Goal: find which of 12 crystals that contain silicon has a bulk modulus of 152 GPa, within 3 GPa. Candidates are calculated one at a time with MACE-MPA-0 in MACE. The volume per atom of each candidate is known from earlier calculations:

```
candidate          volume per atom (Å³)
CrSiO4 (Cmmm)                      9.05
CoPt2Si6 (Immm)                   15.24
SiGe3Sn2N8 (C2/m)                 10.98
Ir8Si7Ge (Cm)                     14.62
VCo3Ni2SiGe2 (Pm)                 11.93
Zr2NbSiC4 (P3m1)                  14.55
Co4NiSi10 (Immm)                  13.03
PtRuSiGe (Pmc2_1)                 15.24
Si3N4 (P31c)                      10.64
ZrSi2GeO8 (Cmm2)                   9.65
ZrSiC2 (P6_3mc)                   13.51
CoPt5Si2Ge (Pm)                   14.54
```

The choice is guided by earlier results for crystals that contain silicon: there, a larger volume per atom mostly means a lower bulk modulus.

The first candidate is CoPt5Si2Ge, with a bulk modulus of 188 GPa.

The result is above the target, so the next candidate has a larger volume per atom. CoPt2Si6, at 15.24 Å³, gives 150 GPa.

That matches the target of 152 GPa, so this crystal is the one sought. The search ends after two runs.